Searching among crystals of space group P4/mmm for a crystal with a set volume per atom

Using PBE in VASP, I calculate the volume per atom of 10 crystals of space group P4/mmm one at a time until one reaches 27.3 Å³ within 0.9 Å³.

Below, each candidate is listed with its mean atomic mass, which I already have.

| candidate | mean atomic mass (u) |
|---|---|
| MgZnO4 | 25.6 |
| CaMgB5 | 16.9 |
| PtC3 | 57.8 |
| LiBBr4 | 56.2 |
| Cr3N | 42.5 |
| La3N2 | 88.9 |
| CsTl | 168.6 |
| TiTa | 114.4 |
| Ta2PtS4 | 97.9 |
| BePd3O4 | 49.0 |

Among crystals of space group P4/mmm, a higher mean atomic mass has mostly gone with a larger volume per atom in earlier results, and this guides my choice.

My first run is for Ta2PtS4, and the result is 31.2 Å³.

That is too high, so I take a crystal with a lower mean atomic mass next: La3N2, whose mean atomic mass is 88.9 u. It gives 27.8 Å³.

The result lies within the tolerance, so this crystal is the one sought.